The aim was to identify, among 8 films with (010) faces, a crystal whose ionisation energy equals 7.56 eV to within 0.07 eV. Calculations at the HSE06@PBE level were run with GPAW 26.7.0 for one candidate at a time. The geometries used were obtained from a preceding relaxation with r2SCAN.

For each candidate, the band gap was determined in earlier calculations. These values are listed in the following table.

| candidate | crystal structure | film | band gap (eV) |
|---|---|---|---|
| BaSe2(010) | C2/c | 4.8 Å | 2.2 |
| Al2In3As3P2(010) | Cm | 8.3 Å | 1.9 |
| InAgS2(010) | Pna2_1 | 16.3 Å | 1.9 |
| Ag2SO4(010) | Fddd | 8.5 Å | 3.0 |
| Mg2Zn4Te3S3(010) | Cm | 18.5 Å | 2.2 |
| AlGa3P2N2(010) | Cm | 7.0 Å | 2.6 |
| AlGa3As3P(010) | Cm | 4.0 Å | 2.4 |
| AlGaO3(010) | Cc | 8.4 Å | 4.9 |

The selection is guided by earlier results for films with (010) faces, in which a larger band gap mostly went with a higher ionisation energy.

The first candidate was Mg2Zn4Te3S3(010), for which an ionisation energy of 5.76 eV was obtained.

A result below the target was obtained, so Ag2SO4(010) was selected, having a larger band gap of 3.0 eV. The calculation gave 7.56 eV.

The target of 7.56 eV is thus met within the tolerance, and the search is concluded after two runs.